For LaPb3 (Cu3Au type), find the pressure at which the longitudinal speed of sound comes to 2.6 km/s within 0.1 km/s. Each run is a calculation with PET-OMAD-S in UPET. The setting must be one of 0, 2, 4 and 8 GPa, as no other runs are possible.

Starting at 8 GPa, the result is 2.9 km/s. At the outermost setting the value was already too high. The remaining settings therefore all lie on one side, and 4 GPa comes next, giving 2.6 km/s. This is within the tolerance, so the search ends here.